**Which crystal to pick among crystals of space group I4/mmm that contain sulfur for a target mean nearest-neighbour distance**

Using PBEsol in the unnamed code, the mean nearest-neighbour distance was calculated for one candidate at a time, to find which of 14 crystals of space group I4/mmm that contain sulfur reaches 3.07 Å, within 0.03 Å.

We already know the mean atomic mass for all candidates, as shown below.

```
candidate     mean atomic mass (u)
Sr2CoCu2S2O2                    51
Zn2Cu3S5                        48
CaCu2S2                         46
Pb8Te4Se3S                     152
Zr2Pb3S7                        86
Ba2Ti2S5O                       55
TlNi2S2                         77
Zn2Sn3S5                        65
Pb8Te4SeS3                     146
Ba2CoCu2S2O2                    62
Sr3Rh2S7                        58
Cu2PbS2                         80
BaCu2S2                         66
Ba2HfS4                         83
```

Earlier results for crystals of space group I4/mmm that contain sulfur show that those with a higher mean atomic mass mostly have a larger mean nearest-neighbour distance. This guides the choice of the next candidate. The first candidate is Ba2HfS4, whose mean nearest-neighbour distance comes out at 2.64 Å. Too low, so we looked for a higher mean atomic mass. The choice is Pb8Te4SeS3, whose mean atomic mass is 146 u, and the result is 3.09 Å. So this is the crystal we were after, and no further candidates need checking.